Target: an in-plane stress of 2.19 GPa for W3MoTe2Se6 (P3m1), within 0.30 GPa. Setting varied: biaxial strain in the (0001) plane. Method: PBE+D3(BJ) in VASP. The data set covers -1.5, -0.75, +0.75 and +1.5 % and no other settings.

The search begins at +1.5 %, with a result of 2.98 GPa.

The current value is too high. The next setting is +0.75 %, because more stretching needs more tensile stress. The result is 1.53 GPa.

No setting meets the target. +0.75 % and +1.5 % are neighbours, and the target of 2.19 GPa lies between their results. Neither result is within the tolerance. The closest is +0.75 %, with 1.53 GPa. A straight line between the two results reaches 2.19 GPa at about +1.09 %.